Suppose we need the minimum optical phonon frequency of Si2N2O (Cmc2_1) to be 183.14 cm⁻¹, within 1.00 cm⁻¹. Calculations with PBE in VASP tell us which strain along [010] under uniaxial stress achieves this. Calculations are available only at the following settings: -2.4, -1.2, 0, +1.2 and +2.4 %.

The first run, at 0 %, gives 174.90 cm⁻¹.

The value is below the target, but a single run does not show the direction, so we try +2.4 % next and obtain 166.13 cm⁻¹.

A linear estimate from the last two points puts the target near -2.3 %, so we run at -2.4 %, the closest setting, and obtain 189.25 cm⁻¹.

From a linear estimate based on the last two runs, the target should be reached near -1.1 %. The closest setting we can use is -1.2 %, and it yields 183.09 cm⁻¹.

The result lies within the tolerance of the target value, so no further runs are needed.

Each run mentioned above appears in the table that follows, listed in the sequence in which it was made.

| strain (%) | min. optical phonon at Γ (cm⁻¹) |
|---|---|
| 0 | 174.90 |
| 2.4 | 166.13 |
| -2.4 | 189.25 |
| -1.2 | 183.09 |